We search 8 films that contain fluorine for an ionisation energy of 5.042 eV, within 0.200 eV, calculating one candidate at a time with HSE06 in the unnamed plane-wave code.

From earlier calculations, the band gap of each candidate is already known, and the values are listed below.

\begin{tabular}{lrrr}
\hline
candidate & crystal structure & film & band gap (eV) \\
\hline
La2SeNF(110) & C2/m & 15.1 Å & 3.03 \\
Ca2SF2(11-20) & P-3m1 & 9.7 Å & 3.93 \\
BaMgF4(010) & Cmc2\_1 & 14.6 Å & 8.54 \\
Sr2NF(001) & Fd-3m & 10.6 Å & 1.64 \\
BaNiF6(11-20) & R-3m & 3.7 Å & 4.24 \\
CaF2(311) & fluorite & 11.4 Å & 7.55 \\
SrGeF6(110) & Fm-3m & 8.9 Å & 6.74 \\
BaAgSeF(100) & P4/nmm & 4.3 Å & 2.09 \\
\hline
\end{tabular}

Earlier results for films that contain fluorine show that those with a larger band gap mostly have a higher ionisation energy, and we use this to guide the choice of the next candidate.

The first candidate is SrGeF6(110), whose ionisation energy comes out at 9.350 eV. The result is too high, so we pick La2SeNF(110), which has a smaller band gap of 3.03 eV. Its calculation gives 4.911 eV. The search is thus finished after two runs, since this crystal is the one we set out to find.